Selecting from crystals that contain nitrogen on the basis of mean nearest-neighbour distance

Among 15 crystals that contain nitrogen, the aim is to find one with a mean nearest-neighbour distance of 1.585 Å, within 0.020 Å, by calculating the mean nearest-neighbour distance with SevenNet-l3i5 in SevenNet 0.13.0 for one candidate after another.

Each candidate's mean atomic mass is known beforehand and appears in the table below.

```json
[
  {"candidate": "Sc3AlN4 (Cmmm)", "mean atomic mass (u)": 27.2},
  {"candidate": "InAlN2 (P3m1)", "mean atomic mass (u)": 42.5},
  {"candidate": "B7PN6 (I-4m2)", "mean atomic mass (u)": 13.6},
  {"candidate": "TiMoN (I4_1md)", "mean atomic mass (u)": 52.6},
  {"candidate": "Zr3N2 (R-3m)", "mean atomic mass (u)": 60.3},
  {"candidate": "TiNb2N3 (P-3m1)", "mean atomic mass (u)": 45.9},
  {"candidate": "VWN2 (Pmm2)", "mean atomic mass (u)": 65.7},
  {"candidate": "YScGaN3 (P3m1)", "mean atomic mass (u)": 40.9},
  {"candidate": "Ba2NF (R-3m)", "mean atomic mass (u)": 76.9},
  {"candidate": "Sc4AlN5 (I4/mmm)", "mean atomic mass (u)": 27.7},
  {"candidate": "Mg3Al2Si3N8 (Pm)", "mean atomic mass (u)": 20.2},
  {"candidate": "Y2CN2O2 (P-3m1)", "mean atomic mass (u)": 35.7},
  {"candidate": "Y3TiN4 (Pm-3m)", "mean atomic mass (u)": 46.3},
  {"candidate": "Nb2WCN2 (Imm2)", "mean atomic mass (u)": 68.3},
  {"candidate": "Hf3TiN4 (Pm-3m)", "mean atomic mass (u)": 79.9}
]
```

Since earlier results for crystals that contain nitrogen show a higher mean atomic mass mostly going with a larger mean nearest-neighbour distance, the candidates are chosen accordingly.

The first candidate is Nb2WCN2, and its mean nearest-neighbour distance comes out as 2.190 Å. Too high a result calls for a lower mean atomic mass, and Sc3AlN4, with 27.2 u, gives 2.188 Å. Since the result is too high, the next candidate has a lower mean atomic mass. This is B7PN6, at 13.6 u, and it gives 1.582 Å. The crystal thus meets the target within the tolerance, and the search ended.